Tuning the change in volume per atom of MgCu2 (cubic Laves) through the pressure

The aim of this part of the work was to locate the pressure for which the change in volume per atom of MgCu2 (cubic Laves) equals −7.089 % within a tolerance of 0.300 %. The calculations were carried out with PBEsol in VASP. Since runs are possible only at 3, 6, 9 and 12 GPa, the answer is restricted to these values.

Starting at 3 GPa, we obtain −2.648 %. With the first run at the edge of the range giving too high a value, the search could continue in one direction only, and the run at 6 GPa then gave −4.965 %. A straight line through the last two results reaches the target at about 8.8 GPa. The nearest available setting is 9 GPa, which gives −7.018 %. This is close enough to the target of −7.089 % to fall within the tolerance, which ended the search.